Shear strain between [001] and [110] as a route to a target mean nearest-neighbour distance in GaAs (zinc blende)

For GaAs (zinc blende), the aim is a mean nearest-neighbour distance of 2.4312 Å, within 0.0020 Å, and the shear strain between [001] and [110] needed for it is sought through calculations with r2SCAN+SOC in the unnamed code. Runs could be performed at 0, +2.25, +4.5 and +6.75 % and at no other settings.

A first calculation at 0 % gives 2.4537 Å. With the first run placed at the extreme end of the range and its result too high, the search could only move in one direction. +4.5 % was therefore tried next, giving 2.4301 Å. Since this is within the tolerance of the target value, the search was complete after two runs.